Among 12 crystals of space group P6_3mc, the aim is to find a crystal with an effective hole mass of 0.35 mₑ, within 0.03 mₑ. Each candidate is calculated in turn, using r2SCAN in GPAW 26.7.0. As a starting point, the workflow draws on earlier calculations of the minimum direct gap, listed here for every candidate.

| candidate | minimum direct gap (eV) |
|---|---|
| CdS | 1.6 |
| MgZn2O3 | 1.9 |
| KSnAs | 0.7 |
| Al2BN3 | 5.2 |
| In2BN3 | 0.7 |
| KSnSb | 0.6 |
| Li6ZnS4 | 3.5 |
| CdPbSe2 | 1.6 |
| GeC | 3.5 |
| ZnHgS2 | 0.8 |
| CdPbSeS | 1.6 |
| MgHgSe2 | 0.7 |

For crystals of space group P6_3mc, a larger minimum direct gap has mostly been found together with a larger effective hole mass in earlier results. The search uses this to decide which candidate to calculate next.

1. The first calculation, for Al2BN3, yields 0.83 mₑ.
2. Since the result lies above the target, a crystal with a smaller minimum direct gap is taken next: Li6ZnS4, at 3.5 eV, which gives 0.74 mₑ.
3. This is too high, so the next candidate should have a smaller minimum direct gap. The choice is MgZn2O3, whose minimum direct gap is 1.9 eV, and it gives 1.06 mₑ.
4. Contrary to the rule of thumb, MgZn2O3 lands further from the target, so the minimum direct gap cannot be the only factor. The search goes on. With the last result too high, KSnAs is chosen next for its smaller minimum direct gap of 0.7 eV. Its calculation gives 0.36 mₑ.

After four runs, KSnAs gives 0.36 mₑ, close enough to 0.35 mₑ to end the search.